Using MACE with MACE-MPA-0, we calculate the density of 11 crystals that contain oxygen one by one until one comes to 7.56 g/cm³, within 0.20 g/cm³.

The mean atomic masses of the candidates, known in advance, are:

```
candidate            mean atomic mass (u)
Na4SnO3 (Cc)                           32
SiSn2PbO8 (I-4m2)                      50
BaCaZr2O6 (I-42m)                      46
Rb3LiO2 (Pn-3m)                        49
ZrTiO4 (P4/nbm)                        34
WPbO5 (Amm2)                           67
Sr2ZrSnO6 (P4/mbm)                     48
PbZrO3 (Amm2)                          69
Li2O (antifluorite)                    10
CeHfO4 (P4/mmm)                        64
TiSO (Cmmm)                            32
```

In earlier results for crystals that contain oxygen, the mean atomic mass and the density mostly rose together, with a higher mean atomic mass matching a higher density. This informs which candidate comes next.

The calculation for Rb3LiO2, the first candidate, yields a density of 3.41 g/cm³. Too low. The next choice is PbZrO3, whose mean atomic mass of 69 u is higher, and its result is 7.54 g/cm³. With this, the crystal that was looked for is found.